Target: a minimum direct gap of 1.81 eV for ZnS (P6_3mc), within 0.01 eV. Setting: thickness of a film with (10-10) faces. Method: PBE in GPAW 26.7.0. The available settings are limited to 6.7, 10, 13.3 and 16.7 Å.

The first run, at 6.7 Å, gives 2.13 eV. Run one used an extreme setting, and its value was too high. That leaves settings on one side only, and 13.3 Å comes next, giving 1.83 eV. The result moved toward the target without reaching it, so 16.7 Å comes next. It gives 1.81 eV. Close enough to 1.81 eV, so no further runs are needed.